Among 12 crystals that contain oxygen, the search is for one with a volume per atom of 17.8 Å³ within 0.3 Å³, using PBEsol calculations in VASP, one candidate at a time. Already known for all candidates, the mean atomic mass is listed below.

| candidate | structure | mean atomic mass (u) |
|---|---|---|
| CoSO4 | Cmcm | 25.83 |
| MgCu3O4 | Amm2 | 34.87 |
| LiNbO3 | Amm2 | 29.57 |
| NaLiCu2O2 | Immm | 31.50 |
| Ba3TaRhO7 | I4mm | 67.32 |
| Ba2NiPtO6 | P3m1 | 62.44 |
| VSO | Cmmm | 33.00 |
| CuAgBi2O4 | P-6m2 | 81.67 |
| CsLaMoO5 | P4/nmm | 55.97 |
| MgZn2In2O6 | R3m | 43.70 |
| Mg2SiO4 | Pnma | 20.10 |
| Li3In2CoO6 | C2/m | 33.78 |

For crystals that contain oxygen, earlier results point to a link: a higher mean atomic mass usually comes with a larger volume per atom. The search uses this as a guide. For MgCu3O4, the first candidate, the volume per atom comes out as 11.9 Å³. This is too low, so a crystal with a higher mean atomic mass is next: Ba3TaRhO7, with 67.32 u. It gives 14.7 Å³. The value lies below the target, so the search turns to a higher mean atomic mass and takes CuAgBi2O4, at 81.67 u. This gives 17.6 Å³. With this result, the crystal sought has been found.